### Screening crystals that contain hafnium for a given mean nearest-neighbour distance

The aim is to find which of 11 crystals that contain hafnium has a mean nearest-neighbour distance of 2.1043 Å, within 0.0200 Å. The mean nearest-neighbour distance is calculated with PBE in Quantum ESPRESSO 7.5, one candidate at a time.

The mean atomic mass of each candidate is already known and is listed in the table below.

```
candidate	structure	mean atomic mass (u)
Ba2HfSi2O8	P4bm	49.02
SrHfSb2S2	P4mm	95.62
La2HfTiO7	Imma	56.02
Zr2HfTiO8	C222	44.73
BaSrHf2O6	P4/mmm	67.79
Ba7CaHf8O24	Pm-3m	70.33
Hf2CN	P-3m1	95.75
ZrHfO4	Pban	55.62
HfCoNiSi2	I-4m2	70.46
Hf3CN2	Cmmm	95.92
Hf2CoPt2Si4	Imm2	102.05
```

The choice is guided by earlier results for crystals that contain hafnium, in which a higher mean atomic mass was mostly accompanied by a larger mean nearest-neighbour distance. The calculation for BaSrHf2O6, the first candidate, gives 2.2611 Å. Since the result is above the target, a crystal with a lower mean atomic mass is chosen next. This is La2HfTiO7, whose mean atomic mass is 56.02 u, and its result is 2.1048 Å. Since this result is within the tolerance of the target value, the search among the candidates is complete.